For In3BiO6 (R3), we search for the biaxial strain in the (0001) plane that gives a mean nearest-neighbour distance of 2.167 Å, with a tolerance of 0.001 Å. The calculations use PBEsol in GPAW 26.7.0. You can pick from -1, 0, +1 and +2 %, and no other settings are possible for the runs.

At −1 %, our first calculation gives 2.148 Å.

The result so far is too low. Since stretching a crystal usually moves its atoms apart, the next run uses +1 %, which gives 2.167 Å. This value is close enough to the target, and we stop after two runs.